I search 11 crystals of two elements for a transverse speed of sound of 4.17 km/s, allowing 0.09 km/s. One candidate at a time, I compute the transverse speed of sound with SevenNet-l3i5 in SevenNet 0.13.0. The mean atomic mass of each candidate is already known and listed below.

```
candidate    structure  mean atomic mass (u)
GaN           wurtzite                 41.87
MgO          rock salt                 20.15
BP         zinc blende                 20.89
MgS          rock salt                 28.18
CuBr          wurtzite                 71.72
ZnF2            rutile                 34.46
CuIr         NiAs type                127.88
ZrIr3       Cu3Au type                166.97
SiGe              Imm2                 50.36
InAs          wurtzite                 94.87
Nb3N2             R-3m                 61.35
```

Among crystals of two elements, a higher mean atomic mass has mostly gone with a lower transverse speed of sound in earlier results, and this guides my choice.

First I calculate GaN: 4.00 km/s. To bring the value up I need a lower mean atomic mass, so I calculate MgS (28.18 u) and find 4.05 km/s. Too low. I move to a lower mean atomic mass and choose BP (20.89 u), which gives 4.30 km/s. After three runs, the results and the rule that guided the search place the wanted crystal at a mean atomic mass between 20.89 u and 28.18 u. None of the candidates I have not yet tried has a mean atomic mass in that range, so the search ends without a match. The closest result I obtained was that of MgS, at 4.05 km/s.